The goal is a lattice parameter a of 3.8263 Å for CdSnO2 (P4mm), give or take 0.0020 Å. The question is what pressure gets there. We use r2SCAN+D3(BJ) calculations in GPAW 26.7.0 to find out. Runs were possible at a fixed set of settings only. These were 0, 1, 2 and 3 GPa.

The search begins at 2 GPa, with a result of 3.8352 Å. The search tries 3 GPa next and gets 3.8261 Å. The reason for this choice is simple. The value was too high, and pressure usually shortens the lattice parameters. That meets the target of 3.8263 Å, so the search is over. The runs suggest, by interpolation, that 3.8263 Å itself is reached at about 2.98 GPa.